I search for the pressure that brings the density of Si3N4 (P6_3/m) to 3.14 g/cm³ ± 0.01 g/cm³, calculating with MACE-MPA-0 in MACE. I can run calculations only at the following settings: 0, 2.5, 5 and 7.5 GPa.

At 5 GPa, the result is 3.21 g/cm³. My current result is too high, and pressure raises the density. I therefore chose 2.5 GPa and obtained 3.18 g/cm³.

A linear estimate from the two latest runs gives about −0.8 GPa. The closest setting I can use is 0 GPa. It gives 3.14 g/cm³. This result lies within the tolerance of the target, and I stop after three runs.